For Rh2Si (Pnma), we want a shortest interatomic distance of 2.392 Å (within 0.001 Å) and ask which pressure gives it. Calculations with PBEsol in the unnamed code were used to find out. Only the settings -2, -1, 0, 0.3, 0.7, 1.5, 3, 5, 7.5 and 10 GPa were possible for the runs.

We started at 0 GPa and got 2.397 Å. So far the value is too high. We know that pressure usually brings the atoms closer together, so the next step was 0.3 GPa, which gave 2.396 Å. From a straight line through the last two runs we expect the target at about 1.50 GPa. The nearest setting is 1.5 GPa, giving 2.394 Å. A linear estimate based on the last two runs gives about 2.70 GPa. We ran 3 GPa, as close to that as possible, and obtained 2.392 Å. This meets the target of 2.392 Å within the tolerance, which ends the search.

The table that follows gives each of these runs in the order they were performed.

\begin{tabular}{lr}
\hline
pressure (GPa) & shortest distance (Å) \\
\hline
0 & 2.397 \\
0.3 & 2.396 \\
1.5 & 2.394 \\
3 & 2.392 \\
\hline
\end{tabular}